# Which of the crystals that contain gallium reaches the wanted minimum direct gap

The aim is to find, among 13 crystals that contain gallium, one with a minimum direct gap of 1.519 eV, within 0.100 eV. Candidates are calculated one after another with G0W0@PBE in VASP. The structures were relaxed with a different method, rev-vdW-DF2, before these calculations. The mean atomic mass is already known for every candidate:

```
candidate    structure  mean atomic mass (u)
GaP              P-6m2                 50.35
GaN              P-6m2                 41.87
GaN        zinc blende                 41.87
AlGaO3             R3m                 28.94
Ga4TeSe2S           Cm                 74.56
GaN           P6_3/mmc                 41.87
AlGa2BN4          P3m1                 29.16
Ga2B2AsN3         Pmm2                 34.75
GaS           P6_3/mmc                 50.89
GaN               Fmm2                 41.87
GaGe2BiS5         P3m1                 64.92
YGa2BN4           P3m1                 36.90
Ga2SeS           P-6m2                 62.62
```

For crystals that contain gallium, earlier results show that the minimum direct gap is mostly smaller where the mean atomic mass is higher. This helps in choosing which candidate to try. The first calculation, for AlGaO3, gives 3.858 eV. Since the value is too high, GaGe2BiS5 is chosen next for its higher mean atomic mass, 64.92 u. It gives 0.769 eV. By a linear estimate from the last two results, the target lies near a mean atomic mass of 56.18 u. The closest candidate left is GaS (50.89 u). It gives 2.673 eV. A linear estimate through the last two points gives a mean atomic mass of about 59.39 u. The nearest candidate still untried is Ga2SeS, at 62.62 u, and it gives 2.050 eV. Given the rule of the search and the results of four runs, the wanted mean atomic mass should be between 62.62 u and 64.92 u. No candidate that has not yet been tried has a value in that span, so the search ends without a match. The best result was 2.050 eV, for Ga2SeS.